This search uses r2SCAN+D3(BJ) in the unnamed code to find the pressure at which W2Te3Se (P-3m1) reaches a minimum direct gap of 0.662 eV within 0.020 eV. Keep in mind that the search is limited to the settings 0, 1, 2 and 4 GPa, because runs can only be carried out at these.

At 0 GPa, the starting point, the calculation yields 0.543 eV. We started at the edge of the range of settings. That result was too low, which left only the settings on one side as candidates. Of these, 1 GPa came next, with a result of 0.585 eV.

From a linear estimate based on the last two runs, about 2.8 GPa should reach the target. The closest setting available is 2 GPa, giving 0.625 eV. The last step went the right way, but not far enough, so we go further, to 4 GPa. This gives 0.705 eV. We were not able to reach the target within the tolerance. It lies between the results for 2 GPa and 4 GPa, two neighbouring settings, and no setting exists between them. The best we can report is 2 GPa, with 0.625 eV. A linear estimate places the target of 0.662 eV at about 2.9 GPa.